Screening crystals of space group R3m that contain phosphorus for a target shear modulus

We search 8 crystals of space group R3m that contain phosphorus for one with a shear modulus of 20.2 GPa within 2.0 GPa, calculating shear modulus with PET-OMat-S in UPET 0.3.1 for one candidate at a time. From earlier calculations, the candidates have the following formation energies:

| candidate | formation energy (eV/atom) |
|---|---|
| Al2SbP | -0.305 |
| In4CdP4S | -0.307 |
| GaIn2As2P5 | -0.008 |
| CaHfPN | -1.310 |
| Ga5As2P3 | -0.376 |
| GaB4PN4 | -0.488 |
| Ni3Sn2PCl | -0.298 |
| Al2BiP | -0.135 |

Candidates are ordered using a trend found earlier for crystals of space group R3m that contain phosphorus, in which a higher formation energy mostly goes with a lower shear modulus. The search starts with Ni3Sn2PCl: 28.2 GPa. The next candidate, Al2BiP, has a higher formation energy of -0.135 eV/atom, chosen because the last result was too high. Its result is 27.0 GPa. This is above the target, so the next candidate has a higher formation energy: GaIn2As2P5, with a formation energy of -0.008 eV/atom. It gives 20.5 GPa. GaIn2As2P5 meets the target with 20.5 GPa (target 20.2 GPa), after three runs.